Our aim is to tune the biaxial strain in the (10-10) plane until the mean nearest-neighbour distance of ZnHgTeSe (R3m) equals 2.571 Å within 0.002 Å, with every step computed using PBEsol in VASP 6.6.1. The settings available for the runs are limited to -3, -2, -1 and 0 %.

The search opens with a run at -3 %, and the result is 2.559 Å. The result up to this point is too low. It is known that stretching a crystal usually moves its atoms apart, so the setting has to be shifted accordingly, and with -2 % the calculation gives 2.570 Å. The result is close enough to the target value of 2.571 Å to fall within the tolerance, and the search is complete after two runs.